Here's a search through 14 crystals that contain aluminium for a density of 3.5 g/cm³ (tolerance 0.3 g/cm³). Each density is an LDA calculation in VASP 6.6.1, done one candidate at a time. Known mean atomic mass for all candidates:

\begin{tabular}{lrr}
\hline
candidate & structure & mean atomic mass (u) \\
\hline
BaAlSiH & P3m1 & 48.4 \\
Ti2AlN & P6\_3/mmc & 34.2 \\
Li5AlTeN2 & P4/mmm & 24.1 \\
Al4AsP3 & Pmm2 & 34.5 \\
AlSn & NiAs type & 72.8 \\
TaAlAgRu & F-43m & 104.2 \\
AlNi2W & Heusler & 82.1 \\
Al2GaInS6 & R3 & 43.1 \\
BaAl4 & I4/mmm & 49.1 \\
AlNi2Au & F-43m & 85.3 \\
ScAl3C3 & P6\_3/mmc & 23.1 \\
Al4Ga4P3N5 & I-42m & 34.4 \\
AlAg & P4/nmm & 67.4 \\
AlAu2Sn & P-6m2 & 134.9 \\
\hline
\end{tabular}

For crystals that contain aluminium, earlier results suggest that those with a higher mean atomic mass mostly have a higher density too. That helps narrow down which candidate to try.

Starting with AlNi2Au, the calculated density is 11.3 g/cm³. That's above the target. Next is ScAl3C3, whose mean atomic mass is lower at 23.1 u, and it gives 3.4 g/cm³. This one meets the target of 3.5 g/cm³, so the search ends here after two runs.